### Density of states near the Fermi level among films that contain yttrium

The question: which of 12 films that contain yttrium has a density of states near the Fermi level of 0.207 states/eV per atom, within 0.040 states/eV per atom? The density of states near the Fermi level is calculated with PBE in VASP, for one candidate at a time.

The table shows the mean nearest-neighbour distance for every candidate, taken from earlier calculations.

| candidate | crystal structure | film | mean nearest-neighbour distance (Å) |
|---|---|---|---|
| YPd2Sb2(100) | P4/nmm | 8.9 Å | 2.743 |
| YCoIrSi2(100) | I-4m2 | 6.0 Å | 2.446 |
| Na3Y3Zn2InAg3(110) | – | 8 Å, Zn at the surface | 3.061 |
| Y3Sc5In2N10(100) | – | 8 Å, In at the surface | 2.182 |
| BaY2Si3(100) | – | 8 Å, Y at the surface | 2.788 |
| YBi(001) | rock salt | 9.5 Å | 3.107 |
| YS(001) | rock salt | 13.8 Å | 2.715 |
| TbY2(0001) | – | 9 Å, Y at the surface | 3.518 |
| Li3Y2Ag5(110) | – | 11 Å, Y at the surface | 2.745 |
| YCu(110) | CsCl type | 7.4 Å | 2.929 |
| YB6(111) | Pm-3m | 11.8 Å | 1.805 |
| YZn2Cu3(110) | – | 7 Å, Zn at the surface | 2.706 |

Earlier work on films that contain yttrium helps here. In those crystals, the density of states near the Fermi level mostly rises as the mean nearest-neighbour distance rises. So we pick candidates accordingly. We begin with BaY2Si3(100). It gives 1.079 states/eV per atom. A smaller mean nearest-neighbour distance should bring the value down. So we try Y3Sc5In2N10(100), at 2.182 Å. The result is 0.209 states/eV per atom. So this crystal is the one sought. We stop here.